### Finding the biaxial strain in the (001) plane at which SiO2 (rutile) reaches the wanted band gap

Goal: the biaxial strain in the (001) plane at which the band gap of SiO2 (rutile) reaches 5.22 eV, within 0.03 eV. Calculations with PBEsol in Quantum ESPRESSO answer this. Only the settings -2, -1, 0, +1 and +2 % are available for runs.

Run 1 at 0 % gives 5.37 eV.

Too high. One point gives no direction, so the second run is at -2 %, giving 5.72 eV.

A straight line through the last two results meets the target at about +0.9 %, so we run at the nearest available setting, +1 %, and get 5.21 eV.

This is close enough to the target, and the search ends after three runs.

Runs to date, in order of execution:

| strain (%) | band gap (eV) |
|---|---|
| 0 | 5.37 |
| -2 | 5.72 |
| 1 | 5.21 |